**Looking through crystals of four elements for a given maximum zone-centre phonon frequency without LO shift**

Among 9 crystals of four elements, which one has a maximum zone-centre phonon frequency without LO shift of 364 cm⁻¹ to within 20 cm⁻¹? We calculate the maximum zone-centre phonon frequency without LO shift with SevenNet-0 in SevenNet 0.13.0, taking one candidate at a time.

Earlier calculations provide the volume per atom of every candidate. These values are collected in the following table.

```
candidate,structure,volume per atom (Å³)
KLaHf2O6,Pmm2,14.118
Sc2Ge3Te3Se3,C2/m,26.699
MgZnCu2O4,P3m1,11.965
MgCdNF,P3m1,15.830
BaCo2AsP,I4mm,19.074
LaYMgO4,I4mm,13.134
ZrHf2Ta3Sb2,Pm,19.985
NiAgPd4Sn2,Pmmm,16.391
LuYMgO4,I4mm,12.017
```

To guide the choice, we rely on earlier results for crystals of four elements: in these, a larger volume per atom is mostly found together with a lower maximum zone-centre phonon frequency without LO shift.

We begin with MgZnCu2O4, whose maximum zone-centre phonon frequency without LO shift comes out at 512 cm⁻¹. The result lies above the target, and we therefore turn to a crystal with a larger volume per atom: KLaHf2O6, whose volume per atom is 14.118 Å³. It gives 748 cm⁻¹. For KLaHf2O6 the value has moved the wrong way, although the volume per atom suggested otherwise. This is a reminder that the volume per atom is only a rough guide, and the search continues. We are above the target, so a crystal with a larger volume per atom comes next. For ZrHf2Ta3Sb2, with 19.985 Å³, the value is 212 cm⁻¹. A straight line through the last two results puts the target at a volume per atom of about 18.321 Å³. Of the candidates left, BaCo2AsP comes nearest, at 19.074 Å³, and it gives 353 cm⁻¹. The result agrees with the target within the tolerance, so the search ends with this crystal.